The minimum direct gap of C (diamond) as a function of thickness of a hydrogen-capped film with (110) faces

At which thickness of a hydrogen-capped film with (110) faces does C (diamond) reach a minimum direct gap of 2.66 eV, within 0.01 eV? We answer this with HSE06@PBE calculations in GPAW. Before these calculations, the crystal structures were relaxed with PBEsol. Only the settings 3.8, 10.1, 16.4 and 22.7 Å are available for runs.

At 10.1 Å, the first result is 2.83 eV.

Too high so far. To find the right direction, a second run at 22.7 Å is made, giving 2.66 eV. Target reached: 22.7 Å gives 2.66 eV, using two runs in total.